Which of 14 crystals that contain germanium has a Young's modulus of 288 GPa, within 8 GPa? To find out, the Young's modulus is calculated with PET-OMat-S in UPET for one candidate at a time. The table that follows lists the volume per atom of each candidate, taken from earlier calculations.

```
candidate           volume per atom (Å³)
CeCo2GeSn (I4mm)                    18.3
Ge2Sn3C (I-4m2)                     25.0
Si3Ge2Sn2PbC4 (P1)                  17.2
Ge5TeSe2S2 (R-3m)                   22.5
WMoSi2Ge2 (Cm)                      14.5
GdCo2GeSn (I4mm)                    18.0
RuMoGe2 (P2_1)                      15.1
Ge7C (P3m1)                         20.9
Si6GeSn2C3 (Cm)                     17.6
Si7Ge (P-4m2)                       20.8
W2SiGeO8 (Cmm2)                     10.5
CoPd4PtGe3 (Pm)                     14.9
CaRu2GeO6 (Fm-3m)                   12.0
Mn2FeGe (Ama2)                      12.1
```

For crystals that contain germanium, earlier results link a larger volume per atom to a lower Young's modulus in most cases. The choice of the next candidate follows this rule.

A first calculation, for RuMoGe2, yields a Young's modulus of 201 GPa. Being too low, the value points to a smaller volume per atom. Accordingly, W2SiGeO8 (10.5 Å³) is calculated next, giving 283 GPa. That matches the target of 288 GPa within the tolerance, so this is the crystal that was looked for.